Our task is to find a crystal. It should have a minimum direct gap of 1.180 eV, within 0.050 eV. The candidates are 11 crystals of space group I-4m2 that contain phosphorus, and we calculate them one by one with LDA (VWN) in FLEUR. All structures had been relaxed in advance. That relaxation used PBEsol, a different method.

Each candidate has a known mean atomic mass. The following table lists them.

\begin{tabular}{lr}
\hline
candidate & mean atomic mass (u) \\
\hline
Ga3SbP2 & 65 \\
Al2InAsP2 & 51 \\
Al2GaAsP2 & 43 \\
Ga4InP5 & 55 \\
Al2BAsP2 & 34 \\
Al2InP3 & 44 \\
AlIn2AsP2 & 66 \\
Al2GaP3 & 36 \\
Ga2InP3 & 58 \\
Al3AsP2 & 36 \\
GaIn2AsP2 & 73 \\
\hline
\end{tabular}

Earlier results for crystals of space group I-4m2 that contain phosphorus show a trend. Those with a higher mean atomic mass mostly have a smaller minimum direct gap. We use this to guide our choice. Let us begin with Al2InP3. Its minimum direct gap is 1.670 eV. The target is lower than this. We move to a crystal with a higher mean atomic mass. That is Ga4InP5, at 55 u. The result is 1.211 eV. So this crystal matches the target of 1.180 eV. We can stop the search now.